### Selection of a crystal from crystals that contain tin by its minimum direct gap

Which of 10 crystals that contain tin reaches a minimum direct gap of 0.729 eV? A deviation of up to 0.040 eV is accepted. The candidates are calculated one after the other, using revTPSS in VASP 6.6.1. The crystal structures had been relaxed with rev-vdW-DF2 before these calculations. Known mean atomic masses of the candidates:

```
candidate	structure	mean atomic mass (u)
Ge4SnTe4S	R3m	95
SnPb4Te4S	R3m	149
SnBiSbTe4	R3m	137
TiSn2Se3S3	P3m1	69
SnSe	Pnma	99
Ge3SnSe3S	Pm	76
MgSn2Se3	P4/nmm	83
Na2HfSnO4	Cm	51
MgSn3O4	P4mm	56
ZnSnSeS	P-6m2	74
```

For crystals that contain tin, earlier results link the mean atomic mass to the minimum direct gap. A higher mean atomic mass mostly means a smaller minimum direct gap. Candidates are chosen accordingly.

1. Run 1: Ge4SnTe4S. Result: 0.594 eV.
2. Since the value is too low, MgSn2Se3 follows. Its mean atomic mass of 83 u is lower. The calculation gives 0.662 eV.
3. The target should lie near a mean atomic mass of 71 u, by a straight line through the last two results. TiSn2Se3S3 has 69 u, the nearest value left. The calculation gives 0.417 eV.
4. With TiSn2Se3S3, the value moved the wrong way. So the mean atomic mass alone does not decide the outcome. Since the value is too low, Na2HfSnO4 follows. Its mean atomic mass of 51 u is lower. The calculation gives 0.740 eV.

Its value meets the target of 0.729 eV within the tolerance. The search stops with this crystal.